This section describes a search among 10 crystals that contain nitrogen for a minimum direct gap of 1.68 eV (tolerance 0.05 eV). Candidates were calculated sequentially with PBE in Quantum ESPRESSO. Prior to these calculations, the geometries were optimised with PBEsol. The mean atomic mass of each candidate is already known and is listed below.

```
candidate            mean atomic mass (u)
GaInC3N6 (R3c)                      27.69
HfSnN2 (Ima2)                       81.30
TiNF (half-Heusler)                 26.96
YSc3GaN5 (Cm)                       36.35
ScBN2 (P3m1)                        20.95
Li2SnN2 (P-3m1)                     32.12
Al3In2N5 (R3m)                      38.06
Ga2In3N5 (C2/m)                     55.39
Al3In2BN6 (Cm)                      33.79
ScGa3In2N6 (P31m)                   47.32
```

The choice of the next candidate draws on earlier results for crystals that contain nitrogen, in which a higher mean atomic mass was mostly accompanied by a smaller minimum direct gap.

The first calculation, for YSc3GaN5, yields a minimum direct gap of 1.22 eV. Being below the target, this result points to a lower mean atomic mass. ScBN2, with 20.95 u, was therefore calculated next and gives 2.01 eV. A straight line through the last two results puts the target at a mean atomic mass of about 27.38 u. Of the remaining candidates, GaInC3N6 comes closest (27.69 u), and it gives 2.09 eV. That GaInC3N6 lies further from the target than expected shows that the mean atomic mass is not all that matters. Being above the target, this result points to a higher mean atomic mass. Al3In2BN6, with 33.79 u, was therefore calculated next and gives 1.66 eV. This crystal meets the requirement, and no further candidates were examined.